# WMoTe4 (single layer): biaxial strain in its plane required for a target work function

The task is to find the biaxial strain in its plane that brings the work function of WMoTe4 (single layer) to 4.320 eV, within 0.010 eV, with revPBE calculations in VASP. The crystal structures had been relaxed beforehand with PBEsol. Runs could be performed at 0, +1, +2 and +4 % and at no other settings.

At 0 %, the first run yields 4.251 eV.

The value from the first run, made at an extreme setting, lies below the target. With the search thus confined to one side, +2 % follows and gives 4.389 eV.

A straight line through the last two runs reaches the target at about +1.0 %. The nearest available setting, +1 %, gives 4.323 eV.

This is close enough to the target, and three runs suffice.